Lattice parameter a of YSc2N3 (Immm) as a function of pressure

Runs in VASP with PBE are used to find the pressure at which the lattice parameter a of YSc2N3 (Immm) comes to 3.271 Å, to within 0.002 Å. The choice is restricted to 0, 2, 4, 6 and 8 GPa.

A first run is made at 0 GPa. It gives 3.283 Å.
4 GPa is tried next because the value so far is too high and pressure usually shortens the lattice parameters. The result is 3.261 Å.
On a linear estimate the target lies at about 2.2 GPa. The nearest setting that can be used is 2 GPa. It gives 3.272 Å.
This lies close enough to the target of 3.271 Å, and the search stops after three runs.